### Share of Co replaced by Ir needed to reach a target shear modulus in GaCo (CsCl type)

The task is to find the share of Co replaced by Ir at which GaCo (CsCl type) has a shear modulus of 63.96 GPa, to within 2.00 GPa. The calculations use MACE-MPA-0 in MACE. Keep in mind that runs exist only for 0, 25, 50, 75 and 100 %, so the answer must be one of these settings.

At 100 %, the starting point, the result is 45.78 GPa. Run one used an extreme setting and fell short of the target. With only one direction left to try, 75 % came next and gave 49.16 GPa. The direction was right but the step too short. A run further on, at 50 %, gives 53.65 GPa. The value came closer to the target but did not reach it, so the next run is at 25 %, further along. The result is 63.30 GPa. This is close enough to 63.96 GPa to stop, after four runs in total.